**Matching a target density among crystals that contain selenium**

Among 12 crystals that contain selenium, one with a density of 5.3 g/cm³, within 0.1 g/cm³, was sought. Candidates were calculated one after another with vdW-DF-C09, using SIESTA 5.4.2. The following table gives the known mean atomic mass of each candidate.

| candidate | structure | mean atomic mass (u) |
|---|---|---|
| Sb10Se3 | R-3m | 111.89 |
| MoTeSe | Pm | 100.84 |
| Sn4Se3S | Pm | 92.98 |
| Hf3TiSe5S3 | P3m1 | 89.53 |
| ReWSe2S2 | P3m1 | 98.69 |
| Zn3TeSe2 | I-4m2 | 80.28 |
| Nb2SeS3 | P3m1 | 60.16 |
| In2TeSe | P6_3mc | 109.05 |
| CdSn3Se4 | C2/m | 98.05 |
| HfSeS | P-3m1 | 96.51 |
| NaBiSe2 | R-3m | 97.48 |
| Cd5SeS4 | R3m | 76.93 |

The search was guided by a trend seen earlier for crystals that contain selenium: where the mean atomic mass was higher, the density was mostly higher as well.

First, Nb2SeS3 was taken, giving a density of 5.1 g/cm³. The result was too low, so a crystal with a higher mean atomic mass was taken next: Zn3TeSe2, whose mean atomic mass is 80.28 u. It gave 5.3 g/cm³. This was the crystal sought, and the search ended after two runs.